A screen of crystals that contain silicon for a chosen effective hole mass

Which of 8 crystals that contain silicon has an effective hole mass of 1.26 mₑ, within 0.05 mₑ? The effective hole mass is calculated for one candidate at a time with PBE+rVV10L in VASP. Relaxation of the crystal structures had been carried out earlier, with PBEsol.

Earlier calculations provide the band gap for every candidate. These values are collected below.

```
candidate  structure  band gap (eV)
SiC           P6_3mc            2.2
Si5SnC6         P3m1            0.6
Cd2SiGeO6        R-3            1.9
In2SiGeO7         Cm            2.5
Si3Ge3N8          Pm            3.3
HfSi5C6         P3m1            1.0
Al3Si6N11       P4bm            1.2
ZrSiC2           R3m            1.0
```

Earlier results for crystals that contain silicon show that those with a larger band gap mostly have a larger effective hole mass. This tendency guides the choice among the candidates. A first calculation for ZrSiC2 yields 0.78 mₑ. This is too low, so a crystal with a larger band gap comes next: Cd2SiGeO6, whose band gap is 1.9 eV. It gives 1.88 mₑ. A straight line through the last two results puts the target at a band gap of about 1.4 eV. Of the crystals left, Al3Si6N11 comes nearest, with 1.2 eV, and gives 1.26 mₑ. This crystal matches the target of 1.26 mₑ within the tolerance and is the one that was looked for.